Picking from crystals of space group R3 that contain silicon a crystal with the right elastic constant C12

Among 14 crystals of space group R3 that contain silicon, the aim was to find one whose elastic constant C12 is 159 GPa, give or take 4 GPa. Each candidate was calculated in turn with PET-OMat-S, using UPET. Earlier calculations already give us the formation energy for every candidate, listed here:

```
candidate,formation energy (eV/atom)
Pd4SiGe3,-0.36
Si11Sn,0.05
Si5SnC6,-0.04
Ru4Si3Ge,-0.51
Si3Ge3N8,-0.54
Mn4SiGe3,-0.21
NiRu3Si4,-0.60
Co3PdSi3Ge,-0.41
Si6Ge7Sn,0.04
Co6NiPdSi8,-0.54
FeCu3Si4,0.05
CrCo3Si4,-0.47
Fe4Si3Ge,-0.38
Ru4SiC3,0.41
```

Within crystals of space group R3 that contain silicon, earlier results point to a lower elastic constant C12 for those with a higher formation energy in most cases, so I used that as a guide. The search began with Si3Ge3N8, giving 133 GPa. That is too low, so the next candidate had a lower formation energy: NiRu3Si4, at -0.60 eV/atom. It gave 158 GPa. This crystal fits the target, so no further candidates needed checking.